We have 12 crystals of three elements and want one with a shear modulus of 80 GPa, give or take 3 GPa. The shear modulus is calculated with MACE-MPA-0, using MACE, for one crystal at a time.

Earlier calculations provide the volume per atom for all candidates, listed here.

```
candidate  structure  volume per atom (Å³)
NiCu2Ag          R3m                13.366
TaNb3P4           P1                15.525
AlRhRu          P3m1                14.068
GdCdHg      P6_3/mmc                25.043
HfFeNi          Imma                14.085
Ni2AgAu         P2/m                14.598
NbCo2Cu         P3m1                13.326
Y2Mg3As4       P-43m                29.490
Ti5Ni3Si8         Pm                13.684
ScAlAs2         Pnma                20.155
ScNbO4          Cmmm                12.304
MgZn4S5        I-4m2                20.780
```

The search is guided by a trend seen in earlier results for crystals of three elements, where a larger volume per atom mostly goes with a lower shear modulus.

1. The search starts at MgZn4S5, and the shear modulus we obtain is 28 GPa.
2. We fell short, so next comes ScNbO4, whose volume per atom of 12.304 Å³ is smaller. Its result is 81 GPa.

That is within the tolerance, so this crystal is the one we wanted.